**The share of As replaced by P required for a chosen lattice parameter a in RbCd4As3 (R-3m)**

At which share of As replaced by P does the lattice parameter a of RbCd4As3 (R-3m) come to 7.78 Å, to within 0.01 Å? We answer this question with PBE calculations in SIESTA. Runs may be carried out at 0, 16.7, 50, 83.3 and 100 %, and at no other settings.

The calculation at 16.7 %, our starting point, gives 7.86 Å.

Because the value is too high and its dependence on the setting is not yet known, a second run follows at 83.3 %. It gives 7.68 Å.

A linear estimate from the last two results places the target near 46 %. We therefore run at 50 %, the nearest setting available, and obtain 7.78 Å.

The result therefore meets the target within the tolerance. In total, three runs were needed.